Task: among 13 films with (11-20) faces, find one with an ionisation energy of 5.157 eV (tolerance 0.060 eV). Method: RPBE, in GPAW, one candidate per run. Structures: relaxed with PBEsol before these calculations.

Earlier calculations give the following values of band gap for the candidates.

```
candidate            crystal structure                    film  band gap (eV)
AlAs(11-20)                   wurtzite                   4.0 Å          2.069
Sn2PbTe2Se(11-20)                 P3m1                   4.4 Å          1.046
MgZnSe2(11-20)                     R3m                   8.2 Å          2.440
Zn4TeS3(11-20)                    P3m1                   5.9 Å          2.362
ScInN2(11-20)                        –  7 Å, Sc at the surface          1.427
GaAlN2(11-20)                     P3m1                   6.3 Å          2.370
Cu2AsBr(11-20)                    P3m1                   5.3 Å          0.412
In2SbP(11-20)                      R3m                   8.8 Å          1.082
Al5Ga3In2N10(11-20)                  –  8 Å, In at the surface          1.425
TaSi3C4(11-20)                    P3m1                   6.3 Å          0.463
In2SbN(11-20)                      R3m                   3.9 Å          1.124
YScIn2N4(11-20)                      –   7 Å, Y at the surface          1.264
GaInAsN(11-20)                    P3m1                   3.6 Å          1.444
```

Earlier results for films with (11-20) faces show that those with a larger band gap mostly have a higher ionisation energy. This guides the choice among the candidates.

Starting with Zn4TeS3(11-20), the ionisation energy comes out as 5.593 eV. Too high, so a crystal with a smaller band gap is next: AlAs(11-20), with band gap 2.069 eV. It gives 5.456 eV. The last two results, joined by a straight line, place the target near a band gap of 1.430 eV. ScInN2(11-20), with 1.427 eV, comes nearest and gives 4.501 eV. Since the last result is too low, the next candidate has a larger band gap: GaInAsN(11-20), at 1.444 eV, giving 5.029 eV. The search stops here with no crystal found for the target of 5.157 eV. By the rule of the search and the results so far, the band gap must lie between 1.444 eV and 2.069 eV, but every untried candidate lies outside this range. The closest result was that of GaInAsN(11-20), 5.029 eV. Total: four runs.